Target: a band gap of 1.00 eV, within 0.10 eV, among 10 crystals that contain lead. Candidates are calculated sequentially with LDA in Quantum ESPRESSO. Earlier calculations give the following values of formation energy for the candidates.

| candidate | structure | formation energy (eV/atom) |
|---|---|---|
| HgPtPb | Imma | -0.071 |
| HfPbS3 | Pnma | -1.286 |
| NbAlPb2O6 | Pmm2 | -2.486 |
| ZrTiPb2O6 | Pmm2 | -2.717 |
| ZrSnPb2O6 | P4mm | -2.252 |
| ZrHfPb2 | Pmma | -0.144 |
| BaZr2PbO6 | Pm | -3.217 |
| CdPbTe2 | P3m1 | -0.183 |
| LaPb3 | Cu3Au type | -0.526 |
| PbSO3 | P2_1/m | -1.613 |

The search draws on a trend seen in earlier results for crystals that contain lead, where a higher formation energy mostly comes with a smaller band gap.

The calculation for PbSO3, the first candidate, yields a band gap of 3.36 eV.

The result lies above the target. We therefore move to a higher formation energy and try HgPtPb (-0.071 eV/atom), which gives 0.00 eV.

A linear estimate from the last two results suggests a formation energy of roughly -0.530 eV/atom. The nearest remaining candidate is LaPb3, at -0.526 eV/atom, which yields 0.00 eV.

Too low. The next choice is HfPbS3, whose formation energy of -1.286 eV/atom is lower, and it yields 1.02 eV.

This is the crystal the search was looking for, so it ends here.